The question is which of 8 crystals of space group R3m that contain sulfur has a Fermi velocity of 3.95 ×10⁵ m/s, within 0.07 ×10⁵ m/s. The Fermi velocity is calculated with r2SCAN+D3(BJ) in GPAW, one candidate at a time.

Each candidate comes with a known mean atomic mass, listed here.

```
candidate  mean atomic mass (u)
ReTeS                     115.3
PtTeS                     118.2
ReSeS                      99.1
TaS2                       81.7
PdPtTeS                   115.3
TaSeS                      97.3
NbS2                       52.3
TaTeS                     113.5
```

The choice is guided by earlier results for crystals of space group R3m that contain sulfur: in these, a higher mean atomic mass mostly comes with a higher Fermi velocity.

TaTeS comes first and gives 2.19 ×10⁵ m/s. A value that is too low calls for a higher mean atomic mass, so PtTeS, whose mean atomic mass is 118.2 u, is calculated next, giving 3.97 ×10⁵ m/s. After two runs, PtTeS gives 3.97 ×10⁵ m/s and meets the target.